# Finding the pressure that gives K2ReCl2F4 (P4/mmm) a wanted lattice parameter c

The aim is to find the pressure at which K2ReCl2F4 (P4/mmm) has a lattice parameter c of 9.71 Å, to within 0.08 Å. Runs are made with PBE in VASP. The calculations are limited to 0, 1.5, 3, 4.5 and 6 GPa, and no other settings are possible.

The first run, at 0 GPa, gives 10.74 Å.

The value so far is too high. Since pressure usually shortens the lattice parameters, the next setting should lie on the side that corrects this, so the next run uses 1.5 GPa. It gives 10.17 Å.

A linear estimate through the two latest runs points to about 2.7 GPa. Taking the nearest setting, 3 GPa, we obtain 9.73 Å.

The result falls within the tolerance. No further runs are needed.